## Finding the pressure that gives Al3B4N7 (Cm) the wanted lattice parameter c

The target is a lattice parameter c of 7.299 Å for Al3B4N7 (Cm), within 0.003 Å, and the setting to be found is the pressure. All runs use rVV10 in the unnamed plane-wave code. Calculations can be run only at the following settings: 0, 2, 4 and 6 GPa.

A first run at 0 GPa gives 7.344 Å. The value so far is too high. Since pressure usually shortens the lattice parameters, the next run moves to 2 GPa, which gives 7.319 Å. From the last two runs, a linear estimate places the target near 3.6 GPa. The run at 4 GPa, the nearest available setting, gives 7.297 Å. This meets the tolerance, and no further runs are needed.

The following table gives each run in turn, in the same order as the calculations were done.

| pressure (GPa) | c (Å) |
|---|---|
| 0 | 7.344 |
| 2 | 7.319 |
| 4 | 7.297 |